**Change in volume per atom across point defects in crystals that contain hafnium: a targeted search**

This experiment searches 10 point defects in crystals that contain hafnium for a change in volume per atom of 2.3 %, with a tolerance of 0.1 %. The change in volume per atom of each candidate is obtained separately with PBE+D3(BJ) in the unnamed plane-wave code. Values of distance to the site's neighbours from earlier calculations are given for all candidates in the table below.

```
candidate    crystal structure                                                              defect  mean distance to neighbours (Å)
Hf3Se5S                   P3m1                                          As-doped, cell of 36 atoms                            2.645
Hf2TeSe2S                 P3m1                                                               25% I                            2.918
Hf2Se3S                   P3m1                                           I-doped, cell of 24 atoms                            2.940
HfTaTeSe3                   Pm                                                             12.5% Y                            2.777
HfTe2                CdI2 type  As-doped, −2% biaxial strain in the (0001) plane, cell of 27 atoms                            2.630
ZrHf2Se5S                 P3m1                                          In-doped, cell of 63 atoms                            2.762
ZrHf2Se6                  C2/m                                          Te-doped, cell of 54 atoms                            2.866
ZrHf2Te3Se3               P3m1                                          Sn-doped, cell of 36 atoms                            2.848
HfTaSeS3                  P3m1                                           Y-doped, cell of 24 atoms                            2.628
ZrHfSe2S2                 P3m1                                          Cl-doped, cell of 24 atoms                            2.664
```

For point defects in crystals that contain hafnium, previous results show that the change in volume per atom is mostly larger where the distance to the site's neighbours is larger. The next candidate is chosen with this in mind. The search starts with I-doped Hf2Se3S, which gives 2.9 %. The result exceeds the target. The next candidate therefore has a smaller distance to the site's neighbours: Te-doped ZrHf2Se6 (2.866 Å), which gives 0.7 %. Joining the two latest results by a straight line places the target near a distance to the site's neighbours of 2.920 Å. Hf2TeSe2S with 25% I, with 2.918 Å, is the nearest remaining candidate and yields 2.4 %. This crystal meets the target of 2.3 %, which concludes the search after three runs.